### Selecting among crystals of two elements a crystal with a chosen maximum atomic spin moment

The task is to find, among 12 crystals of two elements, a crystal whose maximum atomic spin moment is 1.4 μB, allowing a deviation of 0.1 μB. We calculate the candidates one after another with PBE in Quantum ESPRESSO. For each candidate, the density of states near the Fermi level is known from earlier calculations and is shown below.

| candidate | structure | DOS within 0.2 eV of the Fermi level (states/eV per atom) |
|---|---|---|
| Ni2Pt | Immm | 1.514 |
| VO | rock salt | 1.240 |
| FeGe | NiAs type | 0.531 |
| Co2Pd | I4/mmm | 0.907 |
| Ru3Si | Fm-3m | 1.303 |
| MnAl | P4/mmm | 0.540 |
| MnO2 | fluorite | 0.319 |
| Ni5Pd3 | I4/mmm | 1.656 |
| Fe3Ni5 | Pmm2 | 0.985 |
| Cr3Se4 | C2/m | 0.321 |
| Fe4Ni | Fmmm | 0.961 |
| Ni3Pd | Fm-3m | 1.623 |

To choose among the candidates, we can draw on earlier results for crystals of two elements. In these, crystals with a higher density of states near the Fermi level mostly have a smaller maximum atomic spin moment. A first calculation is made for Ni2Pt. The result is 0.8 μB. This is too low, so we next choose a crystal with a lower density of states near the Fermi level: VO, whose density of states near the Fermi level is 1.240 states/eV per atom. It gives 1.6 μB. The last two results define a straight line, which reaches the target at a density of states near the Fermi level of approximately 1.308 states/eV per atom. The remaining candidate nearest to this is Ru3Si, with 1.303 states/eV per atom, and it gives 1.0 μB. After three runs, the search can be brought to a close. The results so far, read together with the guiding rule, place the density of states near the Fermi level of the wanted crystal between 1.240 states/eV per atom and 1.303 states/eV per atom. None of the candidates not yet tried lies in this interval. The nearest value obtained was that of VO, at 1.6 μB.